The task is to find the biaxial strain in the (0001) plane at which Si3N4 (P6_3/m) has a mean nearest-neighbour distance of 1.727 Å, within 0.002 Å. The runs use MACE-MPA-0 in MACE. Runs can be done only at -2.4, -1.2, 0, +1.2 and +2.4 %.

To begin, 0 % is tried, giving 1.742 Å. Next step: −2.4 %, chosen because the value is too high and stretching a crystal usually moves its atoms apart. This run gives 1.715 Å. By a linear estimate from the last two runs, the target lies near −1.3 %. The closest setting available, −1.2 %, gives 1.728 Å. The search therefore ends here, after three runs, with a result close enough to 1.727 Å.